## Among crystals that contain silicon, a crystal with the wanted bulk modulus

Which of these 13 crystals that contain silicon has a bulk modulus of 104.1 GPa, to within 8.0 GPa? We work through them one at a time with rigid-ion Morse in LAMMPS.

The following table collects the mean nearest-neighbour distance of the candidates from earlier calculations.

| candidate | structure | mean nearest-neighbour distance (Å) |
|---|---|---|
| SiSn3O8 | R-3 | 1.923 |
| Mg3ZnSi2Sn2O12 | R3 | 1.895 |
| Zn2SiSnO6 | R-3 | 1.846 |
| Si3SnO8 | Pmmm | 1.825 |
| Mg3ZnSi2O8 | Pmc2_1 | 1.734 |
| SiGe2SnO8 | Cmm2 | 1.864 |
| ZrTiSiSnO8 | P-1 | 1.891 |
| SiO2 | C2 | 1.597 |
| Mg4SiSnO8 | I-4 | 1.815 |
| Ca2ZnCoSi4O12 | C2 | 1.710 |
| SiGeSn2O8 | P-1 | 1.873 |
| TiSiSnO6 | P1 | 1.690 |
| ZnSiO3 | R-3 | 1.752 |

To pick candidates we lean on earlier results for crystals that contain silicon: those with a larger mean nearest-neighbour distance mostly have a higher bulk modulus. First up is Si3SnO8, with a result of 284.4 GPa. Above target, so we go to SiO2, whose mean nearest-neighbour distance is smaller at 1.597 Å. Result: 57.3 GPa. Below target, so we go to Ca2ZnCoSi4O12, whose mean nearest-neighbour distance is larger at 1.710 Å. Result: 104.0 GPa. That meets the target of 104.1 GPa within the tolerance, and the search stops here.